Calculations with PBE (Quantum ESPRESSO) were run on one candidate after the other to find which of 11 crystals that contain nickel has a mean nearest-neighbour distance of 2.49 Å, with a tolerance of 0.03 Å.

Already available for all candidates is the mean atomic mass, as listed here.

| candidate | structure | mean atomic mass (u) |
|---|---|---|
| Ni2Si | I4/mmm | 48 |
| MgZnFeNi | Pmm2 | 51 |
| Al3Ni2 | R-3m | 40 |
| LiMg2In2Ni3 | P-4m2 | 58 |
| ZrNiF6 | Fm-3m | 33 |
| Co3NiCu2 | C2/m | 60 |
| ZnNi2O4 | spinel | 35 |
| FeNi3 | Fm-3m | 58 |
| In8NiAu | C222 | 117 |
| YNi2B2C | I4/mmm | 40 |
| NiSb | NiAs type | 90 |

For crystals that contain nickel, earlier results indicate that the mean nearest-neighbour distance is mostly larger where the mean atomic mass is higher. This relation was used to choose candidates.

For Ni2Si, the first candidate, the result is 2.30 Å. Since the value is below the target, the next choice is Co3NiCu2, whose mean atomic mass is higher at 60 u. The result is 2.48 Å. Hence this crystal is the one being looked for, and no further candidates need to be examined.